**Finding the right strain along [010] under uniaxial stress for a chosen density in ZrWMo2N4 (P2/m)**

At which strain along [010] under uniaxial stress does the density of ZrWMo2N4 (P2/m) reach 10.198 g/cm³, within 0.010 g/cm³? Calculations with PET-MAD-S 1.6 in UPET can answer this. Runs were possible at a fixed set of settings only. These were -1.5, 0, +1.5 and +3 %.

The first run is at 0 %. It gives 10.266 g/cm³.
The current value is too high. Here the physics helps, since stretching a crystal usually lowers its density. The next setting is therefore +1.5 %. It gives 10.198 g/cm³.
This is close enough to the target of 10.198 g/cm³. The search stops after two runs.